To find the pressure at which CaCO3 (R-3c) has a lattice parameter c of 15.604 Å (within 0.100 Å), I ran PBEsol calculations in VASP 6.6.1. Only 0, 5, 10 and 20 GPa are available as settings for the runs.

The first run is at 0 GPa and gives 16.855 Å. So far the value is too high. The next setting follows from the fact that pressure usually shortens the lattice parameters, which points to 5 GPa. Its result is 16.181 Å. A linear estimate from the last two points puts the target near 9.3 GPa. The closest setting that can be run is 10 GPa, and it gives 15.560 Å. This is close enough to 15.604 Å, and the search ends after three runs.